**Screening crystals of three elements by volume per atom**

Search across 10 crystals of three elements. Target volume per atom: 23.888 Å³ ± 0.600 Å³. Each candidate is run with SevenNet-l3i5+D3(BJ) in SevenNet. Mean atomic mass, already available, per candidate:

| candidate | structure | mean atomic mass (u) |
|---|---|---|
| WMoSe4 | P2_1/m | 99.3 |
| Bi2Te2S | R-3m | 141.0 |
| ZnGeP2 | I-42d | 50.0 |
| ZrHfS4 | Pmmn | 66.3 |
| AlIn2P3 | P3m1 | 58.3 |
| MgZnSe2 | R3m | 61.9 |
| Ga4TeSe3 | P3m1 | 80.4 |
| TiSnO3 | cubic perovskite | 42.9 |
| GaInO3 | R3 | 46.5 |
| ScInN2 | Imma | 46.9 |

Earlier results on crystals of three elements show a trend: where mean atomic mass is higher, volume per atom is mostly larger. Candidates are chosen with this in mind.

Run 1, Ga4TeSe3: 26.245 Å³.

This is too high, so a crystal with a lower mean atomic mass comes next: MgZnSe2, whose mean atomic mass is 61.9 u. It gives 24.293 Å³.

The result is close enough to 23.888 Å³, so this crystal is the one. Search finished.